### The effective hole mass of crystals of three elements and the closest match to a target

An effective hole mass of 2.867 mₑ, within 0.070 mₑ, is the target for a search among 14 crystals of three elements. The calculations use LDA in VASP, one candidate after another. The following table lists the band gap for every candidate, taken from earlier calculations.

| candidate | structure | band gap (eV) |
|---|---|---|
| ScInN2 | P4/mmm | 0.6 |
| TaSbC2 | R3m | 0.8 |
| LiICl2 | R-3m | 1.4 |
| Sc2CdS4 | Ama2 | 1.7 |
| Sc3PO7 | R3m | 4.7 |
| AlInP2 | Pmc2_1 | 1.4 |
| ZnGeN2 | R-3m | 0.8 |
| CsPb2I5 | I4/mcm | 1.9 |
| TiSiC2 | R3m | 1.2 |
| SrAu2Se4 | I4_1/a | 0.3 |
| La3ScO6 | Cm | 3.5 |
| Si3GeC2 | Cmc2_1 | 1.1 |
| ScTaO4 | P-4m2 | 2.4 |
| LiNbO2 | P6_3/mmc | 1.7 |

Earlier results for crystals of three elements show that those with a larger band gap mostly have a larger effective hole mass. This guides the choice among the candidates.

The first candidate is TiSiC2, with an effective hole mass of 1.378 mₑ. The value is too low. With a larger band gap of 3.5 eV, La3ScO6 is next and gives 2.141 mₑ. Too low, so the search moves to a larger band gap. The choice is Sc3PO7, with 4.7 eV, which gives 2.916 mₑ. Its result meets the target of 2.867 mₑ within the tolerance, and the search among the crystals ends.